### Setting the minimum direct gap of HfGeSn2O8 (Pmmm) by variation of biaxial strain in the (100) plane

For HfGeSn2O8 (Pmmm), the biaxial strain in the (100) plane was sought at which the minimum direct gap equalled 1.155 eV to within 0.010 eV. The minimum direct gap was calculated with PBE using GPAW 26.7.0. The crystal structures had been relaxed beforehand with PBEsol. Runs were possible only at the following settings: -1.6, -0.8, 0, +0.8 and +1.6 %.

The first run, at 0 %, gave 1.078 eV.

Being too low, the result called for a second run, since one run alone did not indicate the direction. At −0.8 %, the value was 1.150 eV.

The value was within the tolerance, so the search concluded after two runs.